Calculations in UPET with PET-OMAD-S are used here. They should find the pressure at which HfTaC2 (P4/mmm) reaches a maximum zone-centre phonon frequency without LO shift of 695.5 cm⁻¹, within 3.0 cm⁻¹. The choice of settings is fixed. Calculations can be done at 0, 5, 10, 15 and 20 GPa, and at no other values.

At 5 GPa, the first run gives 651.9 cm⁻¹. Too low, then. With one run, the direction is not yet clear. We try 15 GPa next and get 684.6 cm⁻¹.

The linear estimate from the last two runs is 18.3 GPa. Nearest to that is 20 GPa, which gives 696.7 cm⁻¹. Target reached: 20 GPa gives 696.7 cm⁻¹. The search needed three runs.